For KNaTa2S6 (P4/mmm), the pressure that gives a volume per atom of 21.179 Å³ within 0.080 Å³ is determined with PBEsol, using the unnamed code. Calculations can be carried out at 0, 2, 4 and 8 GPa and at no other settings.

The first run, at 0 GPa, gives 22.049 Å³.

Because pressure lowers the volume per atom, and the value so far is too high, the search was moved to 4 GPa. A value of 21.169 Å³ was found. With this, 21.179 Å³ is reached within the tolerance, and no further setting is tried.